Finding the biaxial strain in the (001) plane at which Ga4SbAs2P (P-42m) reached a chosen minimum direct gap

We searched for the biaxial strain in the (001) plane at which Ga4SbAs2P (P-42m) had a minimum direct gap of 0.308 eV, allowing a deviation of 0.020 eV. All runs used LAK in VASP. Before these calculations, the crystal structures had been relaxed with PBE. We restricted ourselves to 0, +1, +2 and +3 %, because no calculations could be carried out at any other setting.

As a starting point we chose +2 %. The result was 0.436 eV.

That was too high. To learn which way the value changed, we ran a second calculation at 0 %, which gave 0.694 eV.

The last two runs defined a straight line, which met the target at about +3.0 %. We chose +3 % as the nearest setting, and it gave 0.308 eV.

This was within the tolerance, so the search stopped here.